# Screening crystals that contain germanium for a target minimum direct gap

Calculations with HSE06@PBE in GPAW 26.7.0, done for one candidate at a time, are used to find which of 15 crystals that contain germanium has a minimum direct gap of 6.4 eV, within 0.2 eV. The crystal structures were relaxed with PBEsol before these calculations. Known values of mean atomic mass for all candidates:

| candidate | mean atomic mass (u) |
|---|---|
| Ge3Sn3N8 (P-6) | 49.0 |
| ZrSi2GeO8 (I-4) | 29.0 |
| SiGeSn2O8 (C2) | 38.8 |
| HfGeSn2N4 (Cm) | 68.1 |
| HfSiGe2O8 (C2) | 40.0 |
| Li8SiGeO8 (Amm2) | 15.8 |
| Li4Cd2SiGeO8 (Pm) | 30.1 |
| SiGe5N8 (F-43m) | 35.9 |
| MgIn2GeO6 (R3) | 42.3 |
| Si3Ge3Sn2 (Cm) | 67.4 |
| BaZrGe2O7 (Imma) | 44.2 |
| SiGeO4 (P2_12_12) | 27.5 |
| Zn4SiGeO8 (P3m1) | 35.0 |
| GeO2 (P6_322) | 34.9 |
| Ge3TeSeS (Cm) | 76.1 |

Earlier results for crystals that contain germanium show that those with a higher mean atomic mass mostly have a smaller minimum direct gap. This guides the choice of candidates.

A first calculation, for BaZrGe2O7, yields a minimum direct gap of 3.9 eV. With the value below the target, Li8SiGeO8 is tried next for its lower mean atomic mass of 15.8 u. The result is 6.5 eV. Since the result falls within the tolerance of the target, this crystal is the answer and the search ends.